We want to find, among 10 crystals that contain nitrogen, a crystal whose mean nearest-neighbour distance is 2.3322 Å, allowing 0.0200 Å. The mean nearest-neighbour distance is calculated for one candidate after another with GFN1-xTB in tblite 0.8.0. We already know the mean atomic mass of all candidates, as follows.

```json
[
  {"candidate": "B8PN7", "structure": "P3m1", "mean atomic mass (u)": 13.47},
  {"candidate": "Ga2In2AsN3", "structure": "Pmm2", "mean atomic mass (u)": 60.75},
  {"candidate": "Si5GeN8", "structure": "Pm", "mean atomic mass (u)": 23.22},
  {"candidate": "V2N", "structure": "R-3m", "mean atomic mass (u)": 38.63},
  {"candidate": "InB6N7", "structure": "Fmm2", "mean atomic mass (u)": 19.84},
  {"candidate": "B4PN3", "structure": "Imm2", "mean atomic mass (u)": 14.53},
  {"candidate": "AlB4N5", "structure": "R3m", "mean atomic mass (u)": 14.03},
  {"candidate": "Ga4As3N", "structure": "R3m", "mean atomic mass (u)": 64.71},
  {"candidate": "B3PN2", "structure": "R32", "mean atomic mass (u)": 15.24},
  {"candidate": "B3AsN2", "structure": "C2/m", "mean atomic mass (u)": 22.56}
]
```

Earlier results for crystals that contain nitrogen show that those with a higher mean atomic mass mostly have a larger mean nearest-neighbour distance, and this guides the choice.

The search begins with AlB4N5, whose mean nearest-neighbour distance turns out to be 1.5841 Å. That is too low, so we turn to a crystal with a higher mean atomic mass: Ga4As3N, whose mean atomic mass is 64.71 u. It gives 2.3205 Å. So this is the crystal in question, and no further candidates need to be checked.